# Pressure needed for the target entropy at 298 K of LaAgSb2 (P4/nmm)

This report tracks a search for the pressure that brings the entropy at 298 K of LaAgSb2 (P4/nmm) to 44.07 J/(K·mol of atoms) within 0.20 J/(K·mol of atoms), using PBEsol in VASP. The available settings are limited to 0, 2, 4 and 8 GPa.

The first run, at 4 GPa, gives 41.98 J/(K·mol of atoms). The value is too low, but a single run cannot tell which way to move. At 2 GPa we get 42.99 J/(K·mol of atoms). A straight line through the last two results meets the target at about -0.1 GPa, so we run at the nearest available setting, 0 GPa, and get 44.13 J/(K·mol of atoms). This is within tolerance of the target, so the search ends.